Candidates for a target phonon-limited resistivity at 300 K among crystals that contain titanium

The task is to find which of 15 crystals that contain titanium has a phonon-limited resistivity at 300 K of 15.7 μΩ cm, within 1.0 μΩ cm. Single-candidate runs with PBEsol in the unnamed plane-wave code are used. For each candidate, the Fermi velocity from earlier calculations is as follows.

```
candidate   structure  mean Fermi velocity (×10⁵ m/s)
TiZn3      Cu3Au type                             3.7
TiIr3          I4/mmm                             3.9
TiNbMo2          P2/m                             3.9
Ti2NiW         P4/mmm                             3.3
TiNbN            P3m1                             2.9
ZrTiIrMo        F-43m                             3.6
ZrTiGe2          R-3m                             4.0
TiIr3      Cu3Au type                             4.9
TiNbRuMo        F-43m                             4.0
Ti2AlW         P4/mmm                             3.9
TiNbAl2         I-4m2                             3.3
TiMo2          I4/mmm                             5.0
Ti2Mo           P-3m1                             2.8
TiAl           P4/mmm                             3.7
TiTaCN         P4/mmm                             8.0
```

The selection uses a trend seen in earlier results for crystals that contain titanium: a higher Fermi velocity mostly comes with a lower phonon-limited resistivity at 300 K.

Run 1: TiAl, phonon-limited resistivity at 300 K 19.7 μΩ cm. Too high. Moving to a higher Fermi velocity, TiNbRuMo (4.0 ×10⁵ m/s) is calculated next and gives 16.1 μΩ cm. With a deviation from 15.7 μΩ cm inside the tolerance, this crystal is the one sought.